### The biaxial strain in the (010) plane at which ZrHfO4 (Pc) reaches a target mean nearest-neighbour distance

At which biaxial strain in the (010) plane does the mean nearest-neighbour distance of ZrHfO4 (Pc) reach 2.064 Å, within 0.002 Å? This is answered by calculations with PET-OMat-S in UPET. Calculations are available only at the following settings: -1, 0, +1 and +2 %.

The first run, at 0 %, gives 2.073 Å. Because stretching a crystal usually moves its atoms apart, a result that is too high tells us which side to search next. The protocol takes −1 % and obtains 2.065 Å. The deviation from the target is now within the tolerance. The search therefore ends after two runs.